## Search of crystals of space group R3m that contain sulfur for a target minimum direct gap

Objective: identify which of 11 crystals of space group R3m that contain sulfur has a minimum direct gap of 0.400 eV, within 0.080 eV. The minimum direct gap is calculated with PBE+D3 in CP2K 2026.2, one candidate at a time. For each candidate, volume per atom is already available from earlier calculations:

```
candidate   volume per atom (Å³)
In2SeS                      28.3
GaInS2                      24.2
Zn3Cd5SeS7                  23.6
Cd2SeS                      27.2
Zn2TeS                      24.1
CuCSN                       17.0
BiSb3S6                     24.9
AuSbSeS                     28.4
Sb2Te2S                     29.7
Al2SeS                      23.4
HgPbS2                      24.0
```

Within crystals of space group R3m that contain sulfur, earlier results link a larger volume per atom to a smaller minimum direct gap in most cases. The selection relies on this.

1. The first candidate is CuCSN, with a minimum direct gap of 2.477 eV.
2. The result is above the target, so the next candidate has a larger volume per atom: Cd2SeS, at 27.2 Å³. It gives 0.652 eV.
3. From a straight line through the two latest results, the target corresponds to a volume per atom of about 28.6 Å³. The next candidate is AuSbSeS, at 28.4 Å³, with a result of 1.444 eV.
4. The value for AuSbSeS is further from the target than before, which the rule of thumb does not predict. Other factors besides the volume per atom apply, and the search proceeds. Since the value exceeds the target, Sb2Te2S is chosen next for its larger volume per atom of 29.7 Å³. Result: 0.414 eV.

This crystal satisfies the requirement, so no further candidates are checked. Total: four runs.